### Finding the biaxial strain in the (0001) plane that gives YGaN2 (P3m1) a chosen density

At what biaxial strain in the (0001) plane does the density of YGaN2 (P3m1) reach 5.137 g/cm³, within 0.010 g/cm³? Calculations with PBE in CP2K 2026.2 answer this. For this search, the available settings are -2.4, -1.2, 0, +1.2 and +2.4 %. Values in between cannot be calculated.

The first run, at 0 %, gives 5.084 g/cm³. Our value is too low. Because stretching a crystal usually lowers its density, the search moves toward −2.4 %. That run gives 5.212 g/cm³. Draw a straight line through the last two results. It hits the target at about −1.0 %. We run the nearest setting, −1.2 %, and get 5.144 g/cm³. Close enough. The target of 5.137 g/cm³ is reached, and the search ends after three runs.